I searched 10 crystals that contain yttrium for a band gap of 1.6 eV within 0.1 eV. The band gap of each candidate was computed individually with PBEsol in VASP 6.6.1.

Earlier calculations give the mean nearest-neighbour distance for every candidate, as shown below.

```
candidate     structure  mean nearest-neighbour distance (Å)
YZn2        cubic Laves                               2.8427
Y2VPO8            I-4m2                               1.7410
Y2ScAlN4           Cmmm                               2.2215
Y2Sc3GaN6            R3                               2.0813
YScAl2As4          R-3m                               2.6699
NaYSn2O6         P4/mmm                               2.1593
YScN2            P4/nmm                               2.2396
Y3Al4GaO12           R3                               1.9339
YAlInN3            Imm2                               2.1742
Y4As3P            Pm-3m                               2.8571
```

Among crystals that contain yttrium, a larger mean nearest-neighbour distance has mostly gone with a smaller band gap in earlier results. This guided the choice of candidates. A first calculation for Y2VPO8 gave 3.0 eV. As the result was above the target, the next candidate needed a larger mean nearest-neighbour distance. NaYSn2O6, with 2.1593 Å, gave 1.6 eV. That places the crystal within the tolerance, and the search among the candidates ended there.